### LuYO3 (R32): setting the formation energy by changing the share of O replaced by S

The target is a formation energy of −3.16 eV/atom for LuYO3 (R32), with a tolerance of 0.07 eV/atom. The share of O replaced by S is varied, and each setting is calculated with PBE in VASP. Only the values 0, 16.7, 50, 83.3 and 100 % can be sampled in the calculations.

The starting point is 100 %. It gives −2.04 eV/atom. Run one used the outermost setting, and the value came out too high. The remaining settings are all on one side. The search moved to 83.3 %. This run gave −2.23 eV/atom. From a straight line through the last two points, the target lies at about 2 %. The run at 0 % gives −3.53 eV/atom. A linear estimate from the last two runs puts the target near 24 %. The closest setting is 16.7 %. It gives −3.20 eV/atom. This is within the tolerance of the target. The search ends here.